# Crystals that contain tungsten: finding a match for a target bulk modulus

Here we have 10 crystals that contain tungsten, and we want the one whose bulk modulus is 37 GPa, within 1 GPa. We'll compute bulk modulus candidate by candidate with optB88-vdW in CP2K.

Here is the mean nearest-neighbour distance of each candidate, from earlier calculations:

```
candidate  structure  mean nearest-neighbour distance (Å)
WTeS          P6_3mc                               2.5520
NbWMo6          Pmmm                               2.7529
WMoTe2Se2      P-6m2                               2.6628
NbWSe2S2        P3m1                               2.5022
WTe2             R3m                               2.7622
NbWMo2S8       P-6m2                               2.4386
WSnSe2S2        P3m1                               2.5755
NbWTe2Se2       P3m1                               2.6683
WMo3S8          Imm2                               2.4268
WMo3Te8        P-6m2                               2.7671
```

So to pick the next candidate, we lean on what earlier results show for crystals that contain tungsten: those with a larger mean nearest-neighbour distance mostly have a lower bulk modulus.

First up is WMoTe2Se2: 42 GPa.

Since the result is above the target, we pick NbWTe2Se2 with its larger mean nearest-neighbour distance of 2.6683 Å. That gives 40 GPa.

The value being too high, the search turns to WTe2, which has a larger mean nearest-neighbour distance (2.7622 Å). Its calculated value is 37 GPa.

That's within the tolerance of the target, so we have found our crystal.